The aim is to find which of 12 crystals of space group Cm has a band gap of 1.5 eV, to within 0.1 eV. The band gap is calculated for one candidate at a time with PBE+D3 in CP2K 2026.2. The candidates and their volume per atom, taken from earlier calculations, are shown below.

```
candidate  volume per atom (Å³)
Al2GaAs2P                22.340
In6Sb5As                 34.725
MgZn3O4                  12.276
MgZn3Se4                 23.758
LuGa3O6                  12.050
SiGe7                    23.340
MgZn3S4                  20.432
Ga4SbAs5                 24.312
AlGa3O6                  10.507
Al2GaBAs4                21.153
MgZn3Te4                 30.029
Ga6Sb5N                  26.105
```

Among crystals of space group Cm, a larger volume per atom has mostly gone with a smaller band gap in earlier results. The search uses this to pick the next candidate.

The first calculation, for In6Sb5As, gives a band gap of 0.0 eV. Since this lies below the target, the next candidate is SiGe7, with a smaller volume per atom of 23.340 Å³. It gives 0.0 eV. As the result is too low, the search moves to a smaller volume per atom, choosing LuGa3O6 (12.050 Å³). This gives 2.1 eV. As the result is too high, the search moves to a larger volume per atom, choosing MgZn3S4 (20.432 Å³). This gives 2.3 eV. Contrary to the rule of thumb, MgZn3S4 takes the value further from the target. Evidently the volume per atom is not the only factor. As the result is too high, the search moves to a larger volume per atom, choosing Al2GaAs2P (22.340 Å³). This gives 1.5 eV. That matches the target of 1.5 eV, and the search stops after five runs.